The aim is to find the biaxial strain in the (001) plane that gives NbCoCu (Imma) a density of states near the Fermi level of 0.93 states/eV per atom, within 0.01 states/eV per atom. This is worked out with a series of calculations using r2SCAN in the unnamed code. These calculations start from structures that had already been relaxed with another method, PBEsol. The choice is limited to the settings that can actually be calculated, namely -1.6, -0.8, 0, +0.8 and +1.6 %.

A first calculation at −0.8 % yields 0.96 states/eV per atom. It is too high so far, but one run alone cannot tell us which way to move. A second run at +0.8 % gives 1.01 states/eV per atom. A straight line through the last two runs reaches the target at about −1.76 %. The nearest available setting is −1.6 %, which gives 0.93 states/eV per atom. So −1.6 % is the answer, giving 0.93 states/eV per atom against a target of 0.93 states/eV per atom. It took three runs in all.